Goal: among 11 crystals of space group P3m1, find one with a density of states near the Fermi level of 0.40 states/eV per atom, within 0.02 states/eV per atom. Density of states near the Fermi level is calculated one candidate at a time with PBE in SIESTA 5.4.2. Earlier calculations supply volume per atom for all candidates, listed below.

| candidate | volume per atom (Å³) |
|---|---|
| Ge3Sn | 27.6 |
| Tl2CO | 19.7 |
| CdAg2Sn | 21.5 |
| ZrW3N4 | 12.8 |
| CrW3N4 | 11.7 |
| CuAgSnBi | 23.5 |
| NiRu2Mo2Si4 | 15.5 |
| CoNiCu2 | 11.4 |
| WMoN2 | 10.2 |
| NiPdTeSe | 19.3 |
| TiCr3Al2C2 | 11.8 |

For crystals of space group P3m1, a larger volume per atom has mostly gone with a lower density of states near the Fermi level in earlier results. That trend steers the selection.

1. The first crystal calculated is NiPdTeSe, with a density of states near the Fermi level of 0.61 states/eV per atom.
2. This is too high, so a crystal with a larger volume per atom comes next: CuAgSnBi, whose volume per atom is 23.5 Å³. It gives 0.40 states/eV per atom.

The result is close enough to 0.40 states/eV per atom, so this crystal is the one. Search finished.